The target is a transverse speed of sound of 3.697 km/s for Sc5AlN6 (P2/m), within 0.100 km/s. The setting to vary is share of Sc replaced by In. Each run uses PET-OMat-S+D3(BJ) in UPET. The settings at which a calculation may be performed are restricted to 0, 40, 60 and 80 %.

Start at 40 %. The result is 4.771 km/s. The value is above the target. The direction is not yet known. A second run at 60 % gives 4.109 km/s. The last two runs give a straight line. That line hits the target at roughly 72 %. So the next run is at 80 %. It yields 3.742 km/s. This result is within the tolerance. In total the search used three runs.